Tuning the basal-plane lattice thermal conductivity at 300 K of B6P (R-3m) through the biaxial strain in the (0001) plane

We look for the biaxial strain in the (0001) plane that brings the basal-plane lattice thermal conductivity at 300 K of B6P (R-3m) to 209 W/(m K) (tolerance 3 W/(m K)), calculating with PET-OMat-S in UPET 0.3.1. The choice is limited to -1.2, 0, +1.2 and +2.4 %. Settings in between can't be run.

At 0 %, the result is 189 W/(m K). The value is below the target. To see which way the setting acts, we try +1.2 % and get 167 W/(m K). A straight line through the last two runs reaches the target at about -1.1 %. The nearest available setting is -1.2 %, which gives 210 W/(m K). Good enough. The search is finished.